**Lattice parameter c of In3AsP2 (P4mm) as a function of share of In replaced by Ga**

The goal is the share of In replaced by Ga at which In3AsP2 (P4mm) has a lattice parameter c of 8.56 Å, to within 0.01 Å. Runs use PBE in the unnamed code. Only the settings 0, 33.3, 66.7 and 100 % are available for runs.

A first run at 100 % yields 8.16 Å.

Since the first run already sat at the end of the range and fell short of the target, only settings on one side are left. Next is 66.7 %: 8.32 Å.

The last step went the right way but not far enough, so the next run is at 0 %. It gives 8.59 Å.

Between 0 % and 66.7 % lies the target, so we run at 33.3 %, which gives 8.56 Å.

This matches the target of 8.56 Å within tolerance. The search stops after four runs.